For WMo2 (Fmmm), we want the shear strain between [100] and [001] that gives a mean nearest-neighbour distance of 2.709 Å within 0.002 Å. Calculations with PET-OMat-S in UPET settle this. The set of possible settings is limited to 0, +1.2, +2.4 and +3.6 %.

Our first run is at 0 %. It yields 2.741 Å.

Starting from an extreme setting gave a value that is too high. That leaves settings on one side only, and the next run, with +2.4 %, gives 2.709 Å.

This is within the tolerance, so the search ends here.